To find a crystal with an ionisation energy of 5.54 eV, within 0.05 eV, among 13 films that contain gallium, the candidates are calculated successively with r2SCAN in the unnamed plane-wave code.

The candidates, together with their mean nearest-neighbour distances from earlier calculations, are listed below.

```
candidate,crystal structure,film,mean nearest-neighbour distance (Å)
GaCdSbSe(11-20),R3m,19.4 Å,2.5502
YGaIn2N4(010),Cm,7.1 Å,2.0122
GaInBiAs(11-20),R3m,13.2 Å,2.5666
AlGaSbP(11-20),R3m,6.3 Å,2.4263
AlGa2P3(010),–,"12 Å, P at the surface",2.3429
Al2GaIn2P5(11-20),R3m,8.0 Å,2.3739
AlGa2N3(100),Imm2,7.9 Å,1.8635
GaInP2(11-20),P3m1,10.0 Å,2.3894
AlGaIn2Sb4(010),Cm,6.8 Å,2.7066
Ga2In3As5(100),Imm2,6.3 Å,2.5184
AlGa2In2P5(010),Cm,7.9 Å,2.3758
Ga2SbAs(110),–,"9 Å, As at the surface",2.5178
Ga2InAs3(100),I-4m2,6.2 Å,2.4920
```

Earlier results for films that contain gallium show that those with a larger mean nearest-neighbour distance mostly have a lower ionisation energy, and this guides the choice of candidates. The search begins with Ga2InAs3(100), whose ionisation energy is calculated to be 5.10 eV. Being too low, this value points to a crystal with a smaller mean nearest-neighbour distance. AlGa2P3(010), with 2.3429 Å, is calculated next and gives 5.82 eV. On a linear estimate, the target should be met at a mean nearest-neighbour distance near 2.4009 Å. GaInP2(11-20), with a mean nearest-neighbour distance of 2.3894 Å, is the nearest of the remaining crystals and gives 5.51 eV. The result matches the target of 5.54 eV, so this crystal is the one sought.